To find which of 10 point defects in crystals that contain aluminium comes within 0.100 eV of a substitution energy of 2.542 eV, I ran r2SCAN in the unnamed code for one candidate at a time.

Earlier calculations already give the change in volume per atom of every candidate. They are listed below.

```
candidate  crystal structure                      defect  change in volume (%)
AlN                 wurtzite  Ge-doped, cell of 48 atoms                  3.81
LaAlO3                  R-3c  Er-doped, cell of 40 atoms                 −0.87
AlCuS2                 I-42d  Ge-doped, cell of 32 atoms                  1.31
AlRu               CsCl type  Cd-doped, cell of 32 atoms                  1.47
TaNb3Al12               P2/m  Ga-doped, cell of 32 atoms                  0.01
GaAlAs2                 P3m1  Sn-doped, cell of 48 atoms                  1.60
AlB2                  P6/mmm  Si-doped, cell of 24 atoms                  0.75
AlNi               CsCl type  Cd-doped, cell of 32 atoms                  3.06
AlInIr6               P4/mmm  Au-doped, cell of 32 atoms                  0.65
AlSb             zinc blende  Hg-doped, cell of 54 atoms                  0.49
```

Earlier results for point defects in crystals that contain aluminium show that those with a larger change in volume per atom mostly have a higher substitution energy. I used this to choose the candidates.

For Cd-doped AlRu, the first candidate, the result is 0.967 eV. The result is below the target, so I took Sn-doped GaAlAs2, with a larger change in volume per atom of 1.60 %. It gives 1.637 eV. Below the target. Cd-doped AlNi has a larger change in volume per atom, 3.06 %, and gives 2.696 eV. After three runs, I have stopped the search with nothing found. The results and the search rule put the change in volume per atom of the wanted crystal between 1.60 % and 3.06 %, with 2.542 eV as the aim, but no candidate left untried lies in that interval. The closest was Cd-doped AlNi, with 2.696 eV.